Among 8 crystals of space group R-3c, a crystal is sought whose lattice thermal conductivity at 300 K lies within 1 W/(m K) of 14 W/(m K). The lattice thermal conductivity at 300 K is obtained candidate by candidate from PET-OMat-S calculations in UPET. Each candidate's mean atomic mass, known beforehand, is given in the following table.

| candidate | mean atomic mass (u) |
|---|---|
| CaGeO3 | 32.1 |
| MgCO3 | 16.9 |
| AlF3 | 21.0 |
| CaSiO3 | 23.2 |
| CaCO3 | 20.0 |
| AlBO3 | 17.2 |
| GaBO3 | 25.7 |
| Al2Se3 | 58.2 |

Earlier results for crystals of space group R-3c show that those with a higher mean atomic mass mostly have a lower lattice thermal conductivity at 300 K, and this guides the choice of candidates.

The search started from CaSiO3, for which the calculated lattice thermal conductivity at 300 K is 6 W/(m K).

The last result is too low, so a crystal with a lower mean atomic mass was taken next: MgCO3, with a mean atomic mass of 16.9 u. It gave 14 W/(m K).

MgCO3, with a result of 14 W/(m K), fulfils the target, and the search is complete.